Calculations at the PBE level in FLEUR MaX-R8.1 are used here to find at which biaxial strain in the (0001) plane the Fermi velocity of Nb2CN (P-3m1) equals 4.468 ×10⁵ m/s, within 0.010 ×10⁵ m/s. Before these calculations, all structures were relaxed with PBEsol. At present, the calculations can be carried out at -1, 0, +1 and +2 % only.

Starting at 0 %, the calculation gives 4.441 ×10⁵ m/s. Since the value is too low and a single run gives no direction, +2 % is tried next, with a result of 4.374 ×10⁵ m/s. From the last two runs, a straight line puts the target at about -0.8 %. Closest to that is -1 %, with a result of 4.509 ×10⁵ m/s. The search ends without a setting that meets the tolerance. Results for the neighbouring settings -1 % and 0 % bracket 4.468 ×10⁵ m/s, yet both miss it. Closest is 0 %, with 4.441 ×10⁵ m/s, and linear interpolation places the target near -0.4 %.